For ZrHfSeS5 (single layer), the share of S replaced by O giving a formation energy of -1.1917 eV/atom within 0.0600 eV/atom is sought by calculation (SevenNet-0, SevenNet). The calculations can be done at 0, 40, 60, 80 and 100 % and at no other settings.

The first calculation, at 60 %, yields -1.7889 eV/atom. Below target. To find the direction, a second run at 0 %: -1.1698 eV/atom. The target was -1.1917 eV/atom, and this result is within tolerance. Done.